Share of Cl replaced by Br as a means of setting the lattice parameter c of LiH2ClO (Cmcm)

Using VASP at the PBEsol level, we search for the share of Cl replaced by Br at which the lattice parameter c of LiH2ClO (Cmcm) equals 7.510 Å within 0.010 Å. The available runs are restricted to settings of 0, 25, 50, 75 and 100 %.

We begin at 100 %, which gives 7.776 Å.

A result that is too high at the outermost setting leaves only one direction open. The subsequent run therefore used 75 %, for which the value was 7.696 Å.

The straight line through the preceding two runs meets the target at roughly 17 %. At the nearest available setting, 25 %, the result is 7.568 Å.

A linear estimate based on the last two runs places the target near 2 %. The closest available setting is 0 %, which yields 7.515 Å.

The result agrees with the target of 7.510 Å within the tolerance, which concludes the search.

The table below lists each of the runs discussed, in the order of execution.

```
share replaced (%),c (Å)
100,7.776
75,7.696
25,7.568
0,7.515
```